## Adjustment of pressure to meet a lattice parameter c specification for MgZnSeS (P3m1)

To find the pressure that brings the lattice parameter c of MgZnSeS (P3m1) to 13.0192 Å (within 0.0200 Å), a series of PBEsol calculations was run in GPAW 26.7.0. Runs are available only at 0, 1.5, 3 and 6 GPa.

First, at 0 GPa: 13.1051 Å.

The value so far is too high. Since pressure usually shortens the lattice parameters, the next run moves to 3 GPa, which gives 12.9281 Å.

A straight line through the last two runs reaches the target at about 1.5 GPa. The nearest available setting is 1.5 GPa, which gives 13.0117 Å.

Since this is within tolerance, the search ends after three runs.